Band gap of YScAl2O6 (P-3m1) as a function of pressure

At which pressure does YScAl2O6 (P-3m1) have a band gap of 3.993 eV, within 0.020 eV? To be answered by PBEsol calculations in VASP. Relaxation was done separately, with PBE. Runs are available only at 0, 2.5, 5 and 10 GPa.

Start at 0 GPa. Result: 3.683 eV. Result of the first run is below the target. That run already sat at the limit of the range, so the search can only move one way. 2.5 GPa gives 3.768 eV. A line through the last two results gives about 9.1 GPa. Nearest setting is 10 GPa, result 3.998 eV. This is within the tolerance around the target of 3.993 eV, so the search ends here after three runs.